## Choice of pressure for a required minimum direct gap in Al2Ga2B3As7 (I-4m2)

For Al2Ga2B3As7 (I-4m2), which pressure gives a minimum direct gap of 0.38 eV within 0.01 eV? Calculations with PBEsol in VASP 6.6.1 answer this. Runs are possible at 0, 2.5, 5 and 10 GPa only.

We begin at 5 GPa and get 0.47 eV. Too high, and one point cannot show the trend. Second run at 2.5 GPa: 0.51 eV.

A linear estimate puts the target near 10.6 GPa. The run at 10 GPa, the nearest available, gives 0.38 eV. This is within the tolerance. The search ends after three runs.